This search looked for a crystal among 11 crystals of space group P6_3/mmc that contain sulfur whose density came to 5.9 g/cm³ within 0.1 g/cm³, calculating each candidate in turn with rev-vdW-DF2 in CP2K. For all candidates, the mean atomic mass had been known in advance:

| candidate | mean atomic mass (u) |
|---|---|
| WS2 | 82.7 |
| WMo3S8 | 60.7 |
| RuS2 | 55.1 |
| NbS2 | 52.3 |
| VPbS2 | 80.6 |
| TaS2 | 81.7 |
| KNbS2 | 49.0 |
| MoS2 | 53.4 |
| LiNbS2 | 41.0 |
| InS | 73.4 |
| NaNbS2 | 45.0 |

Earlier results for crystals of space group P6_3/mmc that contain sulfur had shown that those with a higher mean atomic mass mostly had a higher density. This guided the choice of candidates. The search started with InS, for which the result was 4.5 g/cm³. A result that low called for a higher mean atomic mass. The next candidate, WS2, with a mean atomic mass of 82.7 u, gave 7.6 g/cm³. Following a straight line through the two latest results, the target lay at a mean atomic mass of about 77.6 u. VPbS2, at 80.6 u, was the nearest of those left and gave 6.5 g/cm³. The search ended without a match. From the results so far and the rule that guided the search, the wanted crystal was expected to have a mean atomic mass between 73.4 u and 80.6 u, but none of the untried candidates fell in that range. The closest result was that of VPbS2, at 6.5 g/cm³.